Search over biaxial strain in the (001) plane for a chosen density of GdSn3 (Cu3Au type)

Using PBEsol in VASP, I search for the biaxial strain in the (001) plane that gives GdSn3 (Cu3Au type) a density of 8.48 g/cm³, with a tolerance of 0.01 g/cm³. The available settings are -2, -1, 0, +1 and +2 %. I cannot run the calculation at any other value.

My first run is at 0 % and gives 8.50 g/cm³.

At this point the result was too high. It is known that stretching a crystal usually lowers its density, so the next run used +1 % and gave 8.45 g/cm³.

This search found no setting within the tolerance. The target, 8.48 g/cm³, lies between the results of the neighbours 0 % and +1 %. I keep 0 % as the closest, with 8.50 g/cm³, and a linear estimate between the two gives about +0.4 %.